An elastic constant C33 of 129.4 GPa, within 10.0 GPa, is sought among 12 crystals of space group R-3m. The elastic constant C33 of each candidate is obtained separately from a rev-vdW-DF2 calculation in CP2K 2026.2.

The table below lists the volume per atom for each candidate, taken from earlier calculations.

```
candidate	volume per atom (Å³)
CdI2	37.28
CaHfAs2	22.80
YAlN2	11.56
YGaN2	12.20
SiGe	22.03
GaInN2	11.43
Ti2Si	17.32
SrZrN2	14.73
ScGaN2	10.56
SrHfN2	14.28
Ge2SeS	21.80
Hf3TiTe8	30.94
```

Earlier results for crystals of space group R-3m point to a tendency for the elastic constant C33 to be lower when the volume per atom is larger, and the search makes use of this.

The crystal CdI2 comes first, and its elastic constant C33 turns out to be 20.4 GPa. To bring the result up, a crystal with a smaller volume per atom is needed, and Hf3TiTe8, with a volume per atom of 30.94 Å³, gives 37.2 GPa. As the result is too low, the search moves to a smaller volume per atom and takes CaHfAs2 (22.80 Å³), which comes out at 125.4 GPa. The value is close enough to the target of 129.4 GPa, so the search ends with this crystal.